# Biaxial strain in the (001) plane as a means of setting the density of MnGaCu2Se4 (I-4)

Using VASP 6.6.1 at the PBE level, we search for the biaxial strain in the (001) plane at which the density of MnGaCu2Se4 (I-4) equals 5.17 g/cm³ within 0.01 g/cm³. The available runs are restricted to settings of -1.6, -0.8, 0, +0.8 and +1.6 %.

A first calculation is made at 0 %, giving 5.23 g/cm³. The current value is too high. As stretching a crystal usually lowers its density, the appropriate next setting is +1.6 %, for which the calculation returned 5.17 g/cm³. The value thus meets the target of 5.17 g/cm³ within the stated tolerance, and the search ends here after two runs.